**Candidates among crystals of three elements for a required formation energy**

The task is to find, among 12 crystals of three elements, one whose formation energy equals -0.73 eV/atom within 0.10 eV/atom. Each candidate is calculated in turn with VASP at the PBE+U level.

The following table gives the mean atomic mass, already known, for every candidate.

| candidate | structure | mean atomic mass (u) |
|---|---|---|
| Li7Cr5O12 | C2/m | 20.86 |
| Sr3Co2O5 | Immm | 46.07 |
| Nb2VO6 | P4_2/mnm | 36.97 |
| Eu2Re3B6 | C2/c | 84.31 |
| Eu2Zn5Si3 | P4mm | 71.51 |
| BaCo2F8 | I4/mmm | 37.02 |
| GdCo12B6 | R-3m | 48.91 |
| Rb2Co6O7 | Pnnm | 42.44 |
| Sr2GdAs6 | P2_1/c | 86.89 |
| Gd2Ir5B4 | Pbam | 119.89 |
| RbNi2O3 | P-1 | 41.81 |
| Cr5Ag7O12 | C2 | 50.29 |

In earlier results for crystals of three elements, the mean atomic mass and the formation energy mostly rise together: a higher mean atomic mass is accompanied by a higher formation energy. The choice of candidates follows this trend.

For BaCo2F8, the first candidate, a formation energy of -2.73 eV/atom is calculated. Since the result is too low, a higher mean atomic mass is required. The candidate Sr2GdAs6 (86.89 u) gives -0.70 eV/atom. The crystal looked for is thus identified, its result matching the target of -0.73 eV/atom.